### Ta2NbVO10 (Pm): the strain along [001] under uniaxial stress at which a target mean nearest-neighbour distance is reached

Sought is the strain along [001] under uniaxial stress at which Ta2NbVO10 (Pm) has a mean nearest-neighbour distance of 1.839 Å (within 0.001 Å). Calculations with PBE in VASP 6.6.1 are used for this. Runs may be carried out at -1.5, -0.75, 0, +0.75 and +1.5 %, and at no other settings.

The first run is made at 0 %, and 1.844 Å is obtained. It is known that stretching a crystal usually moves its atoms apart. With the current value too high, the search was therefore moved to −0.75 %, which gave 1.842 Å. From a straight line through the last two results, the target is expected near −1.88 %. The run is made at −1.5 % and gives 1.840 Å. Since the tolerance is satisfied, the search stops at this point, after three runs.